# Identifying a crystal with a chosen ionisation energy among films with (110) faces

We search 11 films with (110) faces for one with an ionisation energy of 5.2 eV to within 0.1 eV, computing each candidate in turn with PW91 in SIESTA. Before the calculations, each crystal structure was relaxed with PBEsol.

Earlier calculations give the band gap of each candidate:

| candidate | crystal structure | film | band gap (eV) |
|---|---|---|---|
| GaCuSe2(110) | I-42d | 7.9 Å | 1.27 |
| Pb5Se4S(110) | I4/mmm | 12.1 Å | 1.01 |
| Al5In2N7(110) | – | 11 Å, In at the surface | 0.53 |
| GaAs(110) | zinc blende | 6.0 Å | 0.26 |
| V2Zn2O7(110) | C2/m | 5.0 Å | 2.42 |
| Al5B2N7(110) | – | 11 Å, B at the surface | 1.24 |
| In2Si2O7(110) | C2/m | 10.4 Å | 2.26 |
| CdGeAs2(110) | I-42d | 4.2 Å | 1.00 |
| InAs(110) | zinc blende | 12.9 Å | 0.67 |
| Ba2YNbO6(110) | Fm-3m | 11.9 Å | 2.86 |
| Al5Ga2N7(110) | – | 11 Å, Ga at the surface | 2.49 |

The choice of the next candidate follows a trend seen in earlier results for films with (110) faces: a larger band gap mostly accompanies a higher ionisation energy. The first candidate is In2Si2O7(110), with an ionisation energy of 7.3 eV. Since the value lies above the target, we choose InAs(110), a crystal with a smaller band gap (0.67 eV). It returns 4.8 eV. From a straight line through the latest two points, the target corresponds to a band gap of about 0.92 eV. We calculate CdGeAs2(110) (1.00 eV), the closest match, and obtain 5.3 eV. No further candidates need to be examined, since this crystal meets the tolerance.